The question here is which biaxial strain in the (001) plane brings the mean nearest-neighbour distance of Ti2CN (P4/mmm) to 2.1200 Å, within 0.0010 Å. I ran PBE in CP2K to find it. The available runs cover 0, +1, +2 and +3 % and nothing in between.

Starting at 0 %, I obtain 2.1451 Å. My first run used a setting at one end of the available range, and the value came out too high. That left only the settings on one side. I ran +2 % next, and it gave 2.1289 Å.

By a linear estimate from the last two runs, the target lies near +3.1 %. I run the closest available setting, +3 %, and get 2.1198 Å. That is close enough, so no further runs were needed.

Each run discussed in this entry appears in the following table, in the order it was made.

| strain (%) | mean nearest-neighbour distance (Å) |
|---|---|
| 0 | 2.1451 |
| 2 | 2.1289 |
| 3 | 2.1198 |